### Finding the strain along [1-100] under uniaxial stress that gives Zr2Hf3N5 (R-3m) the wanted density

We looked for the strain along [1-100] under uniaxial stress at which the density of Zr2Hf3N5 (R-3m) comes to 11.20 g/cm³, give or take 0.01 g/cm³. All runs were done with r2SCAN in VASP. We only have calculations at -2, -1, 0, +1 and +2 %, so those are the settings to choose from.

We start at 0 %, which gives 11.15 g/cm³. So far the result is too low. We know that stretching a crystal usually lowers its density, so the search moves to -2 %. That run gives 11.25 g/cm³. Going by a straight line through the last two runs, the target should be at about -1.0 %. Running at the nearest setting, -1 %, gives 11.20 g/cm³. This is close enough to the target of 11.20 g/cm³, and the search ends after three runs.

To keep track, the runs above are listed again in the table, in the same order in which they were made.

```json
[
  {"strain (%)": 0, "density (g/cm³)": 11.15},
  {"strain (%)": -2, "density (g/cm³)": 11.25},
  {"strain (%)": -1, "density (g/cm³)": 11.20}
]
```